Minimum direct gap of crystals that contain sulfur: screening for a target value

A crystal with a minimum direct gap of 0.5 eV (tolerance 0.1 eV) is sought among 11 crystals that contain sulfur. Each candidate is calculated in turn, using LDA in VASP 6.6.1. The crystal structures had been relaxed beforehand with r2SCAN.

The mean atomic mass, already known, is listed for each candidate:

```
candidate	mean atomic mass (u)
Pb4TeS3 (R-3m)	131.6
ZnCu2GeSe2S2 (Pmn2_1)	60.9
Cu2B2SeS3 (C2)	40.5
Zn4Te2SeS (P3m1)	78.5
Mg2Zn2CdS5 (Imm2)	45.2
Sr2Sb2S3O2 (C2/m)	60.8
PbSO3 (P2_1/m)	57.5
Zn3HgS4 (Pm)	65.6
Ge2BiSbS5 (Cm)	70.7
SnPb4Te2S3 (I4mm)	129.9
Mg4Se3S (P-6m2)	45.8
```

Among crystals that contain sulfur, earlier results indicate that a higher mean atomic mass mostly goes with a smaller minimum direct gap. The choice of candidates was guided by this. Sr2Sb2S3O2 is calculated first: 1.1 eV. Too high. Next is Zn4Te2SeS, whose mean atomic mass is higher (78.5 u). Result: 0.3 eV. By the linear estimate, the mean atomic mass should be about 74.1 u. Nearest among the remaining crystals: Ge2BiSbS5, 70.7 u, giving 0.4 eV. This crystal is the one sought, and the search ends here.